Calculations with PBE in VASP 6.6.1 are used to locate the biaxial strain in the (0001) plane at which Ge3N4 (P31c) has a volume per atom of 12.785 Å³, within 0.020 Å³. Calculations are available only at -2.4, -1.6, -0.8 and 0 %.

The first run, at -1.6 %, gives 12.497 Å³. So far the value is too low. It is known that stretching a crystal usually gives it more volume. The next run accordingly used -0.8 % and obtained 12.635 Å³. A straight line through the last two runs reaches the target at about +0.07 %. The nearest available setting is 0 %, which gives 12.777 Å³. The value falls within the tolerance, which ends the search after three runs.